Among 10 crystals that contain germanium, we searched for one with a Debye temperature of 378.83 K to within 20.00 K. Each candidate was calculated in turn with CHGNet 0.3.0 as implemented in the chgnet package. For all candidates, the mean atomic mass is known in advance, as listed below.

| candidate | structure | mean atomic mass (u) |
|---|---|---|
| ZnGeN2 | P3m1 | 41.5 |
| ZrGeO4 | P2/c | 38.0 |
| Ge7Sn | P-43m | 78.4 |
| ZnCu2GeS4 | I-42m | 49.2 |
| CsGeI3 | cubic perovskite | 117.2 |
| V3GeS4O | P-6m2 | 41.1 |
| CsRbGeF6 | F-43m | 45.0 |
| Si2Ge | P3m1 | 42.9 |
| GeSiC2 | P-4m2 | 31.2 |
| Ca2TiGeO6 | P4/mmm | 29.7 |

For crystals that contain germanium, earlier results indicate that the Debye temperature is mostly lower where the mean atomic mass is higher. The choice of candidates follows this trend.

The first calculation, for CsGeI3, gave 91.39 K. The value was too low. The next candidate, ZnCu2GeS4, has a lower mean atomic mass of 49.2 u, and it gave 198.10 K. Since the value was below the target, we chose a crystal with a lower mean atomic mass. The choice was Ca2TiGeO6, at 29.7 u, which gave 696.72 K. A straight line through the last two results puts the target at a mean atomic mass of about 42.1 u. Of the remaining candidates, ZnGeN2 comes nearest, at 41.5 u, and it gave 391.84 K. It is therefore the crystal that was looked for. The search required four runs.